The goal is to find, among 10 indium-doped crystals, one with a maximum gap near the Fermi level of 0.87 eV ± 0.03 eV. Each candidate is calculated with PBEsol in GPAW 26.7.0.

Earlier calculations give the following values of distance to the site's neighbours for the candidates.

| candidate | crystal structure | defect | mean distance to neighbours (Å) |
|---|---|---|---|
| MgCdTeS | R3m | In-doped, cell of 28 atoms | 2.692 |
| CsGeBr3 | R3m | In-doped, cell of 35 atoms | 2.830 |
| Si5Ge7 | P3m1 | In-doped, cell of 36 atoms | 2.545 |
| ZnCdGe2P4 | I-4 | In-doped, cell of 32 atoms | 2.540 |
| Si3Ge2 | C2/m | In-doped, cell of 30 atoms | 2.542 |
| Si2Ge | Cm | In-doped, cell of 36 atoms | 2.538 |
| Ga3AlAs4 | Pmm2 | In-doped, cell of 32 atoms | 2.596 |
| SnC | I-4m2 | In-doped, −1.5% biaxial strain in the (001) plane, cell of 32 atoms | 2.207 |
| CdS | zinc blende | In-doped, cell of 32 atoms | 2.516 |
| CdSnF6 | R-3 | In-doped, cell of 32 atoms | 2.135 |

In earlier results for indium-doped crystals, the maximum gap near the Fermi level is mostly smaller where the distance to the site's neighbours is larger. The search relies on this within these crystals.

First, In-doped Si3Ge2 is calculated, giving a maximum gap near the Fermi level of 0.28 eV. Below the target, so the search turns to a smaller distance to the site's neighbours. In-doped CdS, at 2.516 Å, yields 0.88 eV. This crystal meets the target of 0.87 eV within tolerance, so the search stops.